Which of 11 films with (100) faces has an ionisation energy of 6.0 eV, within 0.1 eV? We calculate the ionisation energy for one candidate at a time, with r2SCAN+D3(BJ)-ATM in the unnamed plane-wave code. Known band gap of the candidates, from earlier calculations:

| candidate | crystal structure | film | band gap (eV) |
|---|---|---|---|
| Sr2ZrTiO6(100) | I4/m | 5.6 Å | 4.1 |
| HfO2(100) | P4_2/nmc | 9.0 Å | 3.7 |
| SrCaTi2O6(100) | – | 8 Å, O at the surface | 2.9 |
| AgSbS(100) | Pnma | 12.3 Å | 0.5 |
| Mg2ZnCd2S5(100) | Imm2 | 6.0 Å | 2.5 |
| CaSO4(100) | Cmcm | 10.5 Å | 6.4 |
| SrCu2S2(100) | I4/mmm | 11.2 Å | 0.6 |
| GaInSb2(100) | Pmn2_1 | 8.9 Å | 0.9 |
| SrAlGaSe4(100) | P4/nbm | 3.8 Å | 2.9 |
| Sr3Ca3Ti6S4O14(100) | – | 8 Å, S at the surface | 1.6 |
| ZnHg2TeS2(100) | Imm2 | 8.6 Å | 1.5 |

For films with (100) faces, earlier results link a larger band gap mostly to a higher ionisation energy. The next candidate is chosen accordingly.

We start with GaInSb2(100). Its ionisation energy comes out as 4.8 eV. The value falls short, so we choose a larger band gap. SrCaTi2O6(100), with 2.9 eV, gives 6.3 eV. The last two results, joined by a straight line, point to a band gap near 2.5 eV. Among those left, Mg2ZnCd2S5(100) at 2.5 eV is closest, and it gives 6.1 eV. The target of 6.0 eV is met, and the search ends with this crystal.